**Selecting from crystals that contain germanium by mean nearest-neighbour distance**

Which of 11 crystals that contain germanium has a mean nearest-neighbour distance of 2.4581 Å, within 0.0300 Å? The mean nearest-neighbour distance is calculated for one candidate at a time with AM05 in VASP.

For all candidates, the mean atomic mass is known in advance, as given in the following table.

| candidate | mean atomic mass (u) |
|---|---|
| Si2Ge2PbC (P3m1) | 70 |
| VIrRuGe (P4mm) | 104 |
| LaAlGe (I4_1md) | 80 |
| Ni3PtGe4 (Pm) | 83 |
| GeBiAsTe4 (I-4m2) | 124 |
| TiCd2GeO6 (R3) | 44 |
| TaSiGe (I4mm) | 94 |
| WSiGe (Amm2) | 95 |
| HfSiGe2O8 (Cmmm) | 40 |
| NbWMo2Si4Ge4 (P1) | 73 |
| Si3GeC4 (Cm) | 26 |

For crystals that contain germanium, earlier results indicate that the mean nearest-neighbour distance is mostly larger when the mean atomic mass is higher. The search makes use of this.

A first calculation for LaAlGe yields 2.7303 Å. This is too high, so a crystal with a lower mean atomic mass comes next: Si2Ge2PbC, whose mean atomic mass is 70 u. It gives 2.2740 Å. A linear estimate from the last two results places the target near a mean atomic mass of 74 u. The closest remaining candidate is NbWMo2Si4Ge4 (73 u), which yields 2.6317 Å. For the wanted crystal, the guiding rule and the computed results point to a mean atomic mass in the range from 70 u to 73 u. None of the candidates not yet tried lies within that range, and so the search stops after the three runs. The nearest value we obtained was 2.6317 Å, for NbWMo2Si4Ge4.